The target is a shear modulus of 19 GPa, with a tolerance of 4 GPa. The candidates are 12 crystals of space group Pa-3. The shear modulus comes from LDA calculations in SIESTA, one crystal at a time.

The volumes per atom of the candidates come from earlier calculations. They are as follows.

\begin{tabular}{lr}
\hline
candidate & volume per atom (Å³) \\
\hline
RuO2 & 9.2 \\
PtS2 & 16.3 \\
TiSe2 & 20.2 \\
RuS2 & 14.4 \\
TiS2 & 17.1 \\
PtTe2 & 24.0 \\
ZrTe2 & 29.0 \\
HfSe2 & 22.6 \\
ZrSe2 & 23.2 \\
PdTe2 & 23.7 \\
HfS2 & 19.5 \\
WS2 & 16.3 \\
\hline
\end{tabular}

For crystals of space group Pa-3, the shear modulus mostly falls as the volume per atom rises. Earlier results show this. The choice of the next candidate follows it.

RuO2 is calculated first. It gives 172 GPa. The result is above the target. The next candidate should have a larger volume per atom. PtTe2, at 24.0 Å³, gives 33 GPa. Above the target. The search turns to ZrTe2, whose volume per atom is 29.0 Å³, a larger value. Its result is 21 GPa. The crystal meets the target. No further candidates are needed.